### Matching a target band gap among crystals that contain aluminium

The aim is to find, among 14 crystals that contain aluminium, one with a band gap of 1.36 eV, give or take 0.10 eV. Candidates are calculated one by one with PBEsol in the unnamed code.

The table below shows each candidate's mean nearest-neighbour distance, as found in earlier calculations.

```
candidate    structure  mean nearest-neighbour distance (Å)
Li2Al2SeS3          C2                                2.316
Ba2AlGa3O8          P3                                1.948
MgAl2SnO6          R32                                1.911
TaCrAlC         P6_3mc                                2.183
Y2ScAlN4           R3m                                2.268
AlInCu2O4         C2/m                                1.882
Al5RhW2         P4/mmm                                2.690
AlGa3O6             R3                                1.907
Al3Ga2InAs6         Pm                                2.462
Al3InSb4          Pmm2                                2.681
Al3InP4           Amm2                                2.385
Al3Fe2          I4/mmm                                2.427
Al2Ga4As3P3         C2                                2.385
Al2PtMo         P4/mmm                                2.665
```

In earlier results for crystals that contain aluminium, a smaller band gap mostly came with a larger mean nearest-neighbour distance, so the mean nearest-neighbour distance serves as a guide.

The search opens with Al3Ga2InAs6, and the result is 0.81 eV. Too low, so the next pick has a smaller mean nearest-neighbour distance. That is Li2Al2SeS3, at 2.316 Å, and it comes out at 3.20 eV. Using a linear estimate, a mean nearest-neighbour distance of about 2.428 Å should hit the target. The best match left is Al3Fe2, with 2.427 Å, and its result is 0.00 eV. Below target. Next is Al3InP4, chosen for its smaller mean nearest-neighbour distance (2.385 Å), and it gives 1.27 eV. This crystal meets the target, so the search is done.